The question here is which of 15 crystals of space group P2_1/c that contain oxygen has a density of 5.66 g/cm³, within 0.20 g/cm³, with the density calculated for one candidate at a time at the MACE-MPA-0 level in MACE 0.3.16.

The mean atomic mass of every candidate is already known and is listed in the following table.

| candidate | mean atomic mass (u) |
|---|---|
| TaVO4 | 49 |
| ZrO2 | 41 |
| VO2 | 28 |
| La2NiSnO6 | 55 |
| TaSbO | 106 |
| Ca2MgWO6 | 38 |
| HfSnO4 | 60 |
| MgSiO3 | 20 |
| La2MgTiO6 | 45 |
| ScAl2InO6 | 31 |
| Sr2ZrHfO6 | 54 |
| Y2ZrCdO6 | 48 |
| TiNbO4 | 34 |
| TaMoO4 | 57 |
| Li2ZnO2 | 22 |

Earlier results for crystals of space group P2_1/c that contain oxygen show that those with a higher mean atomic mass mostly have a higher density, and this trend guided the choice of candidates. VO2 is taken as the first candidate and yields 4.73 g/cm³. As the result falls short of the target, the search turns to a crystal with a higher mean atomic mass, namely Ca2MgWO6 (38 u), and obtains 5.28 g/cm³. On a linear estimate from the two latest results, the target corresponds to a mean atomic mass of roughly 45 u, so La2MgTiO6 (45 u), the closest of those left, is calculated next and yields 5.93 g/cm³. A straight line through the last two points indicates a mean atomic mass of about 42 u, and ZrO2, whose mean atomic mass of 41 u is the nearest among the rest, returns 5.54 g/cm³. This crystal is therefore the one that was sought, and the search ended there.